Tuning the lattice parameter b of Ta2O5 (C2/c) by share of Ta replaced by V

Calculations with BEEF-vdW, carried out in VASP, are used to find the share of Ta replaced by V that brings the lattice parameter b of Ta2O5 (C2/c) to 4.8851 Å, within 0.0100 Å. Calculations are available only at the following settings: 0, 25, 50, 75 and 100 %.

The first run, at 0 %, gives 4.9284 Å. Too high a value at the very first setting, which lies at one end of the range, leaves settings on one side only. Of these, 50 % is tried next and gives 4.8422 Å. The last two runs, joined by a straight line, point to roughly 25 %. 25 % is the closest setting available and yields 4.8785 Å. With that, the result lies within the tolerance, and the search stops after three runs.